This search determines the biaxial strain in the (001) plane that brings the in-plane stress of TiPtSn (half-Heusler) to 1.012 GPa, within 0.200 GPa. Calculations use CHGNet 0.3.0 and are performed in the chgnet package. Runs are available only at the following settings: -3, -1.5, +1.5 and +3 %.

The initial calculation at -1.5 % yields -0.672 GPa.

As more stretching needs more tensile stress, a value that is too low indicates on which side to continue. The next run uses +1.5 % and yields 0.949 GPa. The search is terminated: the tolerance is satisfied after two runs.